Our task is to find a crystal. It should have a formation energy of -0.2463 eV/atom, within 0.0200 eV/atom. The candidates are 10 crystals of space group Imm2, and we calculate them one by one with WC in SIESTA. Before starting, look at the mean atomic mass. The table gives it for all candidates.

| candidate | mean atomic mass (u) |
|---|---|
| Cu2SnTe3 | 104.77 |
| In3SbAsP | 95.35 |
| In5As3P2 | 86.08 |
| Ga3SbAsP | 72.80 |
| Al5As3P2 | 42.16 |
| Al2GaAsP2 | 43.43 |
| Al3Sb2As4P | 65.51 |
| AlGaIn6Sb6P2 | 98.63 |
| Al3Ga2As4P | 55.11 |
| NaTi2O4 | 26.10 |

We can use earlier results for crystals of space group Imm2. In these, a higher mean atomic mass usually comes with a higher formation energy. So the mean atomic mass helps us choose.

1. Let us begin with In5As3P2. Its formation energy is -0.2074 eV/atom.
2. The result is above what we want. We turn to Ga3SbAsP, which has a lower mean atomic mass of 72.80 u. Its calculation gives -0.2323 eV/atom.

Here we have found the crystal we were looking for. No more candidates need checking.